# On the strain along [100] under uniaxial stress required for a prescribed mean nearest-neighbour distance of TiNiGe2 (Pmn2_1)

This study seeks the strain along [100] under uniaxial stress that brings the mean nearest-neighbour distance of TiNiGe2 (Pmn2_1) to 2.4730 Å, within 0.0010 Å, by means of PBE calculations with VASP. In the present work, only the settings -2.25, -1.5, -0.75 and 0 % were accessible to calculation.

At 0 %, the first result is 2.4751 Å.

The value obtained so far is too high. Since stretching a crystal usually moves its atoms apart, the next run used -1.5 %, which gave 2.4655 Å.

The target lies between the results at -1.5 % and 0 %, so the next run is made at -0.75 %, between them. It gives 2.4702 Å.

Although -0.75 % and 0 % are neighbouring settings whose results enclose the target of 2.4730 Å, both remain outside the tolerance. The search therefore ends without a match. The closest result, 2.4751 Å, belongs to 0 %, and interpolation suggests that the target would be reached at about -0.32 %.